### Control of effective hole mass in BeCl2 (Ibam) by biaxial strain in the (001) plane

The aim is to find the biaxial strain in the (001) plane that brings the effective hole mass of BeCl2 (Ibam) to 2.895 mₑ with a tolerance of 0.020 mₑ. Calculations are carried out at the rVV10 level in Quantum ESPRESSO 7.5. The settings considered here are limited to 0, +1.2, +2.4 and +3.6 %.

The first calculation, at +2.4 %, gives 3.044 mₑ. The value so far is above the target. To establish the direction of change, a second run is made at +3.6 %, returning 3.183 mₑ. A linear estimate from the two latest runs gives approximately +1.1 %. Running at the nearest available setting, +1.2 %, yields 2.898 mₑ. Agreement with 2.895 mₑ is thus achieved within the tolerance, concluding the search after three runs.

For reference, the complete set of runs is given below in order of execution.

| strain (%) | hole mass (mₑ) |
|---|---|
| 2.4 | 3.044 |
| 3.6 | 3.183 |
| 1.2 | 2.898 |